## Searching among crystals that contain tin for a target volume per atom

Among 10 crystals that contain tin, we search for one with a volume per atom of 22.071 Å³ within 0.600 Å³, calculating each candidate separately with PET-OMat-S in UPET.

For every candidate, the mean atomic mass is known beforehand, as shown below.

```
candidate     structure  mean atomic mass (u)
Rb2SnF6           P-3m1                 44.85
Sn3TeSe2         I4/mmm                106.95
Hf2SnO6              C2                 63.52
ZnSn5Se5S            Pm                 90.49
Zn4SiGe2SnN8         P1                 41.60
SiGeSn             P3m1                 73.14
BaNaSnBiO6        F-43m                 58.40
Ag3Au3Sn2            Pm                143.99
GaGeSnSb3Te8         Pm                117.65
Sn2Pb2TeS3         Pmmm                109.45
```

Earlier results for crystals that contain tin show that those with a higher mean atomic mass mostly have a larger volume per atom. This was used to guide the choice of the next candidate. The first calculation, for BaNaSnBiO6, gives 14.832 Å³. This is too low, so a crystal with a higher mean atomic mass is next: ZnSn5Se5S, whose mean atomic mass is 90.49 u. It gives 29.475 Å³. A straight line through the last two results puts the target at a mean atomic mass of about 74.26 u. Of the remaining candidates, SiGeSn comes nearest (73.14 u), and it gives 26.585 Å³. This is too high, so a crystal with a lower mean atomic mass is next: Hf2SnO6, whose mean atomic mass is 63.52 u. It gives 23.830 Å³. The target was 22.071 Å³. Judging by the results and the guiding rule, this requires a mean atomic mass from 58.40 u to 63.52 u. No candidate left to try has a value in this window, so the search stops. The nearest value found was 23.830 Å³, for Hf2SnO6.